Using r2SCAN in the unnamed plane-wave code, we look for the share of Ta replaced by Pd that gives Ta2O5 (Cmmm) a distance to the site's neighbours of 1.9632 Å, within 0.0010 Å. For this question the available settings are 0, 8.33, 12.5 and 25 %, and the answer must be drawn from among them.

We begin at 0 % and obtain 1.9894 Å. A value that is too high at the very edge of the range leaves only one side to search. Of the settings on that side, 12.5 % comes next. It gives 1.9634 Å. The result meets the target of 1.9632 Å within the tolerance, which ends the search after two runs.